The question is which of 9 bromine-doped crystals has a change in volume per atom of 8.160 %, within 0.200 %. We calculate the change in volume per atom with PBEsol in the unnamed plane-wave code, one candidate at a time. From earlier calculations, we already know the distance to the site's neighbours of each candidate:

```
candidate   crystal structure                      defect  mean distance to neighbours (Å)
SnO2                     Pbcn  Br-doped, cell of 24 atoms                           2.5267
Al2CuAsSe2              I-4m2  Br-doped, cell of 30 atoms                           2.6635
RuO2                 P4_2/mnm  Br-doped, cell of 24 atoms                           2.2877
GeS2                     Fdd2  Br-doped, cell of 36 atoms                           2.7020
Ga2CuAsSe2              I-4m2  Br-doped, cell of 30 atoms                           2.6366
LiNbO3                    R3c  Br-doped, cell of 40 atoms                           2.5202
PdTe                NiAs type  Br-doped, cell of 32 atoms                           2.8583
MgCdSeS                  Pmm2  Br-doped, cell of 32 atoms                           2.8106
BaZrO3       cubic perovskite  Br-doped, cell of 40 atoms                           2.5132
```

Earlier results for bromine-doped crystals show that those with a larger distance to the site's neighbours mostly have a smaller change in volume per atom. That gives us a way to choose the next candidate. We start with Br-doped MgCdSeS, and its change in volume per atom comes out at 1.782 %. Since that's too low, we look for a smaller distance to the site's neighbours. For Br-doped SnO2 the distance to the site's neighbours is 2.5267 Å, and the result is 8.231 %. This result falls within the tolerance, which makes this crystal the one being looked for.